Which of 13 crystals that contain potassium has a minimum direct gap of 5.040 eV, within 0.200 eV? We calculate the minimum direct gap with WC in Quantum ESPRESSO, one candidate at a time. For all candidates, the mean atomic mass is known in advance:

```
candidate         structure  mean atomic mass (u)
KZnF3      cubic perovskite                  32.3
KI                rock salt                  83.0
KLiZnS2               I-4m2                  35.1
KBr               rock salt                  59.5
K3P                   Fm-3m                  37.1
KLiZnTe2              I-4m2                  73.3
KLiMgTe2              I-4m2                  65.1
K3Sb                  Fm-3m                  59.8
KF                rock salt                  29.0
K2TaNbO6              Fm-3m                  44.8
K2LaAgCl6             Fm-3m                  53.8
KSbF6                 Fm-3m                  34.4
K2BaGeO4                I-4                  44.0
```

Earlier results for crystals that contain potassium show that those with a higher mean atomic mass mostly have a smaller minimum direct gap, and we use this to guide the choice.

We start with KZnF3, which gives 5.445 eV. The value is too high. K3P, whose mean atomic mass is higher at 37.1 u, comes next and gives 1.068 eV. We next take KSbF6, whose mean atomic mass of 34.4 u is closest to the linear estimate of 32.7 u from the last two results. It gives 5.297 eV. The result is too high. Going to a higher mean atomic mass leads us to KLiZnS2 (mean atomic mass 35.1 u), with a result of 2.482 eV. After four runs, we stop the search without having found the crystal we were looking for. The rule we followed, together with the values obtained so far, places the wanted mean atomic mass between 34.4 u and 35.1 u. No candidate left on the list lies in that interval. The nearest value we obtained was 5.297 eV, for KSbF6.